## Screening crystals that contain tin for a target minimum direct gap

My aim is a crystal among 13 crystals that contain tin with a minimum direct gap of 1.77 eV, give or take 0.10 eV. I run HSE06@PBE calculations in GPAW 26.7.0 for one candidate after another. For the structures I used geometries previously relaxed with PBE. Here is the mean atomic mass of every candidate, known in advance.

```
candidate     structure  mean atomic mass (u)
Si2GeSn3Se12         P1                  79.6
GeSnTeSe            R3m                  99.5
SnPb2Te2Se         Imm2                 144.5
Zr2PtSnS8          C2/m                  62.7
KLaSn2O6           Amm2                  51.1
Hf3SnO8           P-4m2                  65.2
Hf2SiSnO8          Cmm2                  52.6
SiGeSn2O8          Cmm2                  38.8
Si2SnSe6             C2                  72.1
SrZnSn2O6        P4/mmm                  48.6
Ba3ZrSn2O9         Cmmm                  59.0
SiSn              P-6m2                  73.4
GeSn3O8            P2/m                  46.4
```

Among crystals that contain tin, earlier results show that a higher mean atomic mass mostly goes with a smaller minimum direct gap. I let this guide which candidate to try. First I calculated GeSnTeSe, and the minimum direct gap is 0.63 eV. The value is below the target. I therefore chose SiSn, with its lower mean atomic mass of 73.4 u, and got 0.50 eV. The result for SiSn moved away from the target, against the rule of thumb, so the mean atomic mass is not all that counts. I continue the search. Since the result is too low, I moved to GeSn3O8, whose mean atomic mass is lower at 46.4 u. The result is 2.30 eV. A straight line through the last two results puts the target at a mean atomic mass of about 54.4 u. Of the remaining candidates, Hf2SiSnO8 comes nearest (52.6 u), and it gives 4.52 eV. For Hf2SiSnO8 the value moved the wrong way, contrary to what the rule of thumb suggests. So the mean atomic mass does not decide everything, and I carry on. Since the result is too high, I moved to Si2SnSe6, whose mean atomic mass is higher at 72.1 u. The result is 1.69 eV. This crystal is the one that matches the target of 1.77 eV, so the search is complete.